Among 8 crystals that contain bismuth, I'm looking for one whose effective electron mass comes to 0.17 mₑ, within 0.01 mₑ. Method: LDA in VASP 6.6.1, one candidate per run. The geometries used here were relaxed with r2SCAN+D3(BJ) first. From earlier calculations, the band gap of each candidate is already known:

| candidate | band gap (eV) |
|---|---|
| BiSbTe2Se (Cm) | 0.4 |
| Bi4Te2Se3S (Pm) | 0.7 |
| Bi4Te2SeS3 (Pm) | 0.9 |
| BiSCl (Pnma) | 1.7 |
| AgBiP2Se6 (R-3) | 1.2 |
| BiIO (Pnma) | 1.9 |
| BiSI (Pnma) | 1.6 |
| BiSeI (Pnma) | 1.4 |

Past results on crystals that contain bismuth point one way. A larger band gap usually comes with a larger effective electron mass, and that helps decide what to try. I started with BiSI, which gives an effective electron mass of 0.30 mₑ. The result is above the target, so the next candidate should have a smaller band gap. AgBiP2Se6 has 1.2 eV and comes out at 0.20 mₑ. Too high. Going to a smaller band gap, I picked Bi4Te2Se3S (0.7 eV), which gives 0.13 mₑ. A linear estimate from the two most recent results suggests a band gap of approximately 1.0 eV. The nearest remaining candidate is Bi4Te2SeS3, with 0.9 eV, which yields 0.17 mₑ. That matches the target of 0.17 mₑ, and the search is done after four runs.